In this exercise we look among 13 films that contain tungsten for one with a surface energy of 3.21 J/m², within 0.09 J/m². The surface energy is calculated for one candidate at a time with PET-OMat-S in UPET 0.3.1. Before starting, we gather the mean nearest-neighbour distance of each candidate from earlier calculations in the following table.

```
candidate       crystal structure    film  mean nearest-neighbour distance (Å)
W2Mo(001)                  I4/mmm  18.9 Å                                 2.70
ReW2(001)                    Fmmm   6.6 Å                                 2.66
CuW(100)                   P4/nmm   9.5 Å                                 2.50
W2MoSi5Ge(010)                 Cm   4.6 Å                                 2.54
W6Mo(110)                    C2/m  13.0 Å                                 2.67
WMo3(110)                  P4/mmm   4.4 Å                                 2.57
WSiGe(110)                   I4mm   9.3 Å                                 2.57
NbWMoC3(010)                 Amm2   5.9 Å                                 2.10
AlWMo(100)                   I4mm   6.5 Å                                 2.56
Cr7W6(10-11)                 R-3m  12.4 Å                                 2.46
IrWO5(010)                   Amm2   9.8 Å                                 1.90
TiWC2(11-20)                 R-3m   7.6 Å                                 2.10
TiIr2WO8(010)                Immm   9.7 Å                                 1.96
```

Among films that contain tungsten, earlier results show that the surface energy is mostly higher when the mean nearest-neighbour distance is larger, which gives us a sensible order in which to test the candidates. We start with NbWMoC3(010), whose surface energy comes out as 3.09 J/m². Because the value is below the target, we look for a larger mean nearest-neighbour distance and take Cr7W6(10-11) (2.46 Å). Its result is 3.22 J/m². The search among the crystals is complete, since this one meets the target of 3.21 J/m².